The question is simple: for which pressure does the change in volume per atom of Zr2AlPd3Cl2 (I-4m2) come to -2.65 %, within a margin of 0.10 %? Calculations with PBE+D3(BJ) in the unnamed code supply the answer. The choice is limited, as the calculations can be carried out only at 0.5, 1, 1.5 and 2 GPa.

At 2 GPa, the starting point, the result is -3.37 %.

The search began at an extreme setting, and the result came out too low. That leaves settings on one side only. Trying 1.5 GPa next gives -2.65 %. That is within the tolerance, so the search stops here.